Calculations with r2SCAN in VASP are made, one candidate after another, to find which of 12 crystals that contain barium reaches an elastic constant C12 of 100.43 GPa within 4.00 GPa. Previous calculations have established the formation energy of all candidates. The values are collected in the table that follows.

```
candidate          structure  formation energy (eV/atom)
BaAlPb                 P-6m2                       -0.46
BaMgSi                P4/nmm                       -0.48
Ba2AlOsSe6             Fm-3m                       -0.94
BaPbO3      cubic perovskite                       -1.93
BaGe2PbO6              Fm-3m                       -1.94
Ba2AlOsS6              Fm-3m                       -1.15
BaSi2                 P4_332                       -0.43
Ba2AgSbO6               I4/m                       -1.96
BaCu2S2               I4/mmm                       -1.12
Ba2AlOsO6              Fm-3m                       -2.56
BaGeF6                  R-3m                       -3.38
BaIn3             Cu3Au type                       -0.33
```

The selection is guided by a trend found earlier for crystals that contain barium: those with a higher formation energy tend to have a lower elastic constant C12.

The first calculation concerns Ba2AlOsS6, and the result is 62.43 GPa. Being too low, this result points to a crystal with a lower formation energy. The choice falls on Ba2AgSbO6 (-1.96 eV/atom), which yields 84.84 GPa. The last two results, joined by a straight line, suggest a formation energy of about -2.52 eV/atom. Among the candidates not yet calculated, Ba2AlOsO6 (-2.56 eV/atom) is closest. It gives 133.42 GPa. The search is concluded with a negative result. According to the results so far and the rule applied, the formation energy of the sought crystal ought to lie in the interval from -2.56 eV/atom to -1.96 eV/atom. Every untried candidate lies outside it. The closest value recorded is 84.84 GPa, for Ba2AgSbO6.